This search asks which of 14 crystals that contain tin has an effective hole mass of 0.38 mₑ, within 0.06 mₑ. We calculate the effective hole mass with GLLB-SC in GPAW, one candidate at a time. All structures use geometries that rev-vdW-DF2 relaxed beforehand.

The table below shows the band gap of each candidate, as found in earlier calculations.

```
candidate           band gap (eV)
CdSnF4 (R-3m)               3.590
PtSn3Se8 (C2/m)             0.830
GeSnO2 (Aem2)               2.778
Ge4Sn4Te2Se5S (Pm)          0.930
Sn2SeS (P2_1/m)             1.072
CdSnO2 (P4/nmm)             1.645
CdGeSn2O4 (Cm)              1.895
Sn2Pb2Se3S (Pm)             1.433
Ge3SnS4 (Pm)                1.664
Cd3SnBr8 (P-6m2)            2.695
Sn2BiSb3Te8 (Pm)            0.419
CdSnI4 (C2/m)               2.399
TiSn2SeS5 (P3m1)            0.647
ZrSn2SeS5 (P3m1)            1.419
```

In earlier results, crystals that contain tin whose band gap is larger mostly show an effective hole mass that is larger. The choice of candidates relies on this.

The search begins with Sn2SeS, which gives 0.29 mₑ. To raise the value, the next candidate is Sn2Pb2Se3S, with a larger band gap of 1.433 eV. It gives 0.40 mₑ. This crystal meets the target, and the search ends.